Among 11 crystals of space group P-43m, we look for one with an elastic constant C11 of 63.16 GPa, to within 9.00 GPa. Candidates are calculated one after another with r2SCAN in the unnamed code. Previous calculations supply the formation energy for all candidates. They are collected in the following table.

| candidate | formation energy (eV/atom) |
|---|---|
| Ga4Sb3P | −0.255 |
| ZnHg3Se4 | −0.390 |
| Ga4Sb3As | −0.266 |
| Na3CuI4 | −1.191 |
| SiSn3C4 | 0.504 |
| Al4PN3 | −1.097 |
| GeSn4C3 | 0.759 |
| FeCu3S4 | −0.387 |
| Ge3C5 | 0.653 |
| Fe7RhRe4Si4 | 0.060 |
| Ge3As4 | −0.011 |

Among crystals of space group P-43m, a higher formation energy mostly goes with a higher elastic constant C11, as earlier results show. The search uses this to pick candidates.

Starting with SiSn3C4, the elastic constant C11 comes out as 254.46 GPa. This is too high, so the next candidate has a lower formation energy: ZnHg3Se4, at −0.390 eV/atom. It gives 65.47 GPa. The match is within the tolerance, so the search over crystals is complete.